Searching crystals of two elements for a target maximum atomic spin moment

This record asks which of 14 crystals of two elements has a maximum atomic spin moment of 2.328 μB, to within 0.100 μB. The maximum atomic spin moment is calculated for one candidate at a time with PBE in CP2K 2026.2. Before these calculations, all geometries had been optimised using PBEsol.

Values of density of states near the Fermi level from earlier calculations are listed for every candidate below.

```
candidate    structure  DOS within 0.2 eV of the Fermi level (states/eV per atom)
Co2Ir        CdI2 type                                                       2.10
CoRu3            P-6m2                                                       0.86
Fe3Ni       Cu3Au type                                                       1.27
CrSe         NiAs type                                                       0.64
TiAu              Pmma                                                       0.85
TiCo3       Cu3Au type                                                       1.05
VGa3             Pm-3n                                                       0.84
AlCo            P4/nmm                                                       0.70
CoIr              P3m1                                                       2.05
GaFe3       Cu3Au type                                                       0.43
MnSn2           I4/mcm                                                       0.49
FeSe         NiAs type                                                       1.00
MgRu2      cubic Laves                                                       1.30
CrN          rock salt                                                       1.07
```

Earlier work on crystals of two elements suggests that their densities of states near the Fermi level and maximum atomic spin moments mostly move in opposite directions, a higher density of states near the Fermi level going with a smaller maximum atomic spin moment. That guided the selection here. Starting with MgRu2, the calculated maximum atomic spin moment is 0.438 μB. Too low. Moving to a lower density of states near the Fermi level, the search takes GaFe3, at 0.43 states/eV per atom, which returns 2.386 μB. The result for GaFe3, 2.386 μB, satisfies the target, and the search ends after two runs.